We look for the biaxial strain in the (001) plane that gives K3TaO8 (I-42m) a density of 3.951 g/cm³, to within 0.009 g/cm³, using r2SCAN in the unnamed plane-wave code. The only settings we can calculate are -1.5, -0.75, 0, +0.75 and +1.5 %.

At 0 % the calculation returns 3.928 g/cm³. The value so far is too low. Since stretching a crystal usually lowers its density, the next run moves to -0.75 %, which gives 3.973 g/cm³. The search ends here without a setting that fits. Results for -0.75 % and 0 % lie on either side of 3.951 g/cm³, and neither is close enough. Of the two, -0.75 % is closest, giving 3.973 g/cm³. Interpolating linearly between them gives about -0.38 %.